Strain along [111] under uniaxial stress needed for a target density in FeCo (CsCl type)

Goal: find the strain along [111] under uniaxial stress at which FeCo (CsCl type) has a density of 8.50 g/cm³, within 0.01 g/cm³. We use PBEsol calculations in GPAW. Values are available at 0, +1, +2 and +3 %. Other settings have no entries.

The search begins at 0 %, with a result of 8.59 g/cm³. The current value is too high. The next setting is +1 %, because stretching a crystal usually lowers its density. The result is 8.54 g/cm³. A linear estimate from the last two runs gives about +1.8 %. We run at the nearest setting, +2 %, and get 8.50 g/cm³. This meets the target of 8.50 g/cm³. The setting is +2 %, with 8.50 g/cm³. The search took three runs.